Using VASP with PBE, we change the pressure for Sr3SiSe (P3m1) until its volume per atom lies within 0.2 Å³ of 33.7 Å³. Runs can be done only at 0, 1, 2 and 4 GPa.

Starting point: 0 GPa, giving 35.4 Å³. So far the result is too high, and pressure lowers the volume per atom. The search therefore moves to 1 GPa and obtains 33.6 Å³. That meets the target 33.7 Å³ within the tolerance. Search complete after two runs. By interpolation, the setting for exactly 33.7 Å³ is about 0.94 GPa.